### A search among crystals that contain nitrogen for a given density

Which of 13 crystals that contain nitrogen reaches a density of 4.6 g/cm³, within 0.1 g/cm³? Each candidate is calculated in turn with PET-OMat-S in UPET. The candidates and their known mean atomic mass are these:

\begin{tabular}{lrr}
\hline
candidate & structure & mean atomic mass (u) \\
\hline
YScN2 & Fd-3m & 40.5 \\
TiMo2CN2 & P-3m1 & 46.6 \\
Zr4Sn2CN & P-3m1 & 78.5 \\
Ti2VCN2 & P-3m1 & 31.1 \\
GaN & rock salt & 41.9 \\
Al3In5N8 & P1 & 47.9 \\
Al2GaSbN2 & P2\_1 & 45.6 \\
Sc3Al4GaN8 & R-3m & 26.5 \\
Hf2Ti2N3 & R3m & 70.7 \\
Ga3P2N & Imm2 & 47.5 \\
ScGa3N4 & P-6m2 & 38.8 \\
AlIn2AsN4 & Pm & 48.4 \\
Mn3AlN & Pm-3m & 41.2 \\
\hline
\end{tabular}

Among crystals that contain nitrogen, a higher mean atomic mass has mostly come with a higher density in earlier results, which guides the selection. Starting with Zr4Sn2CN, the result is 7.3 g/cm³. Too high. Moving to a lower mean atomic mass, the next candidate is AlIn2AsN4 (48.4 u), which gives 5.5 g/cm³. The last two results, joined by a straight line, point to a mean atomic mass of about 33.3 u. Of the remaining crystals, Ti2VCN2, with 31.1 u, is closest and gives 5.4 g/cm³. Since the result is too high, Sc3Al4GaN8 is taken next, with its lower mean atomic mass of 26.5 u. It gives 4.5 g/cm³. With this value inside the tolerance, the search is complete after four runs.